Problem: for WSe2 (P6_3/mmc), which strain along [11-20] under uniaxial stress brings the volume per atom to 20.16 Å³ within 0.01 Å³? Each trial is a CHGNet 0.3.0+D3(BJ) calculation in the chgnet package. The available settings are limited to 0, +1, +2 and +3 %.

At 0 %, the first run gives 20.04 Å³. The value is too low. We know that stretching a crystal usually gives it more volume, so +1 % is the setting to try, and it yields 20.11 Å³. The last two runs, joined by a straight line, meet the target at about +1.7 %. At +2 %, the nearest setting, the result is 20.16 Å³. This lies within the tolerance, so the search ends after three runs.